## Minimum direct gap of Si2N2O (Cmc2_1) as a function of thickness of a film with (110) faces

The task is to determine the thickness of a film with (110) faces at which the minimum direct gap of Si2N2O (Cmc2_1) reaches 3.828 eV, within 0.020 eV. This is addressed by calculations with PBE+D3(BJ) in CP2K 2026.2. The crystal structures used here had previously been relaxed with r2SCAN. Only the following settings can be evaluated: 4.7, 9.4, 14.2 and 18.9 Å.

At 4.7 Å, the initial run gives 3.541 eV.

The first run used the setting at one end of the available range, and its result was too low. Only settings on one side therefore remain, and the next run uses 9.4 Å. It gives 3.842 eV.

The result agrees with the target of 3.828 eV within the tolerance, so no further runs are needed.